We are given 13 crystals of space group C2/c and wish to find one whose band gap lies within 0.30 eV of 4.84 eV. The band gap is computed for a single candidate at a time, with HSE06@PBE in GPAW. The crystal structures had been relaxed beforehand with PBEsol.

For every candidate the mean atomic mass is known beforehand, as listed here.

```json
[
  {"candidate": "Cd2P3I", "mean atomic mass (u)": 74},
  {"candidate": "LaB3O6", "mean atomic mass (u)": 27},
  {"candidate": "Si2SnO6", "mean atomic mass (u)": 30},
  {"candidate": "LiTaSiO5", "mean atomic mass (u)": 37},
  {"candidate": "LiAlSi2O6", "mean atomic mass (u)": 19},
  {"candidate": "Pb2TeO5", "mean atomic mass (u)": 78},
  {"candidate": "Mg2Te3O8", "mean atomic mass (u)": 43},
  {"candidate": "Pb2TeS5", "mean atomic mass (u)": 88},
  {"candidate": "SiGe", "mean atomic mass (u)": 50},
  {"candidate": "La2SeO6", "mean atomic mass (u)": 50},
  {"candidate": "Pb2TeSe5", "mean atomic mass (u)": 117},
  {"candidate": "Zn2Te3O8", "mean atomic mass (u)": 49},
  {"candidate": "RbReN2F2", "mean atomic mass (u)": 56}
]
```

Earlier results for crystals of space group C2/c show that those with a higher mean atomic mass mostly have a smaller band gap. We use this to guide the choice. The first candidate is Pb2TeO5, whose band gap comes out at 3.18 eV. To bring the value up, we move to RbReN2F2, whose mean atomic mass of 56 u is lower. Its result is 2.10 eV. With RbReN2F2 the value has moved the wrong way, which shows that the mean atomic mass is not the only factor. We carry on with the search. Since the value is too low, we choose Si2SnO6, with a lower mean atomic mass of 30 u, and obtain 5.16 eV. Drawing a straight line through the two most recent results, we expect the target near a mean atomic mass of 33 u. The closest remaining candidate is LiTaSiO5, at 37 u, which yields 5.74 eV. Contrary to the rule of thumb, LiTaSiO5 takes us further from the target. Clearly the mean atomic mass does not settle the matter alone, and we continue. Since the value is too high, we choose Zn2Te3O8, with a higher mean atomic mass of 49 u, and obtain 4.83 eV. This is the crystal that meets the target of 4.84 eV, and we stop after five runs.